### Search over share of Si replaced by Ge for a chosen lattice parameter c of SiO2 (P6_3/mmc)

This section looks for the share of Si replaced by Ge that gives SiO2 (P6_3/mmc) a lattice parameter c of 8.862 Å, within 0.030 Å. All runs use PBE in GPAW. Calculations are available only at 0, 25, 50, 75 and 100 %.

Run 1 is at 75 % and gives 9.163 Å. The value so far is above the target. The direction of change is not yet known. A second run at 50 % gives 8.979 Å. A linear estimate from the last two runs puts the target near 34 %. The closest setting that can be used is 25 %. The run there gives 8.842 Å. The target of 8.862 Å is reached within the tolerance. The search ends after three runs.

The runs described above are listed below in the order in which they were made.

\begin{tabular}{lr}
\hline
share replaced (\%) & c (Å) \\
\hline
75 & 9.163 \\
50 & 8.979 \\
25 & 8.842 \\
\hline
\end{tabular}